Adjusting the pressure to obtain a chosen minimum direct gap for InAlN2 (R3m)

The aim of this part is to find the pressure at which the minimum direct gap of InAlN2 (R3m) reaches 0.90 eV, to within 0.01 eV, using PBEsol calculations in VASP. Only the settings 0, 1.5, 3 and 6 GPa were available for the runs.

At 3 GPa, the first calculation gives 0.86 eV. This is too low, and one run alone does not show which way to go, so a second run was made at 1.5 GPa, which gives 0.83 eV.

A linear estimate from the last two runs puts the target near 5.0 GPa, so I chose the nearest available setting, 6 GPa, where the result is 0.90 eV. That is within the tolerance, so this run concluded the search.

For reference, every run from this search is collected in the following table, in the order they were made.

```
pressure (GPa),minimum direct gap (eV)
3,0.86
1.5,0.83
6,0.90
```